At which biaxial strain in the (010) plane does the strain normal to the plane of Zn3Te2S (Cm) reach 1.6 %, within 0.3 %? Calculations with Stillinger-Weber in LAMMPS answer this. Only the values -3, -1.5, +1.5 and +3 % can be sampled in the calculations.

At -3 %, the first run gives 3.2 %. The value is too high at this point. We moved to -1.5 %, since a crystal that is stretched in a plane usually gets thinner across it. The new value is 1.5 %. This meets the target of 1.6 % within the tolerance. The search ends.